### The maximum gap near the Fermi level of gallium-doped crystals and the search for a wanted value

Which of 10 gallium-doped crystals has a maximum gap near the Fermi level of 4.85 eV, within 0.10 eV? To answer this, r2SCAN calculations are run in the unnamed code on one candidate after another. The distance to the site's neighbours of each candidate, known from earlier calculations, is listed in the table below.

```
candidate	crystal structure	defect	mean distance to neighbours (Å)
Bi2SiO5	Cmc2_1	Ga-doped, cell of 32 atoms	1.833
CdAg2GeTe4	I-42m	Ga-doped, cell of 32 atoms	2.634
Y3InN4	I4/mmm	Ga-doped, cell of 32 atoms	2.439
Si3Ge4Sn	P-43m	Ga-doped, cell of 32 atoms	2.417
Cu2ZnSnSe4	I-42m	Ga-doped, cell of 40 atoms	2.447
MgZnO2	C2/m	Ga-doped, cell of 24 atoms	2.086
Ca2Sn3O8	C2/m	Ga-doped, cell of 26 atoms	1.999
Mg2InAgTe4	I-42m	Ga-doped, cell of 32 atoms	2.652
La2MgGeO6	R-3	Ga-doped, cell of 70 atoms	1.964
Pb3O4	Pbam	Ga-doped, cell of 28 atoms	2.320
```

Earlier results for gallium-doped crystals indicate that a larger distance to the site's neighbours mostly goes together with a smaller maximum gap near the Fermi level. The choice of candidates was based on this.

Starting with Ga-doped Pb3O4, the calculated maximum gap near the Fermi level is 1.21 eV. As this is below the target, the next candidate is Ga-doped La2MgGeO6, whose distance to the site's neighbours of 1.964 Å is smaller. Its calculation yields 4.91 eV. The search is complete with Ga-doped La2MgGeO6, which reaches 4.91 eV and so meets the target of 4.85 eV after two runs.